Target: a band gap of 4.0 eV, within 0.1 eV, among 13 crystals that contain gallium. Each candidate is calculated in turn with HSE06@PBE in GPAW 26.7.0. The geometries used here come from an earlier relaxation with r2SCAN. For guidance, the already known mean atomic mass of every candidate is tabulated below.

| candidate | structure | mean atomic mass (u) |
|---|---|---|
| Al2Ga3InAs6 | Cm | 69.0 |
| AlGa2As2P | P3m1 | 57.9 |
| AlGa5N6 | P31m | 38.3 |
| AlGaIn6S8 | Amm2 | 65.1 |
| Ga2InP3 | P3m1 | 57.9 |
| Al6GaSbAs6 | Cm | 57.4 |
| Al2GaN3 | C222 | 27.6 |
| GaB2N3 | P3m1 | 22.2 |
| BaGaGeH | P3m1 | 70.2 |
| GaInP2 | R3m | 61.6 |
| Al2Ga3InN6 | Pm | 38.5 |
| AlGaIn4N6 | P3 | 53.3 |
| MgGa2N2F2 | F-43m | 32.8 |

Earlier results for crystals that contain gallium show that those with a higher mean atomic mass mostly have a smaller band gap. This was used to guide the choice.

1. The search starts with MgGa2N2F2, for which a band gap of 1.4 eV is obtained.
2. The value lies below the target. A lower mean atomic mass is therefore sought, and GaB2N3, at 22.2 u, gives 4.0 eV.

This crystal matches the target, so the search is stopped. Total: two runs.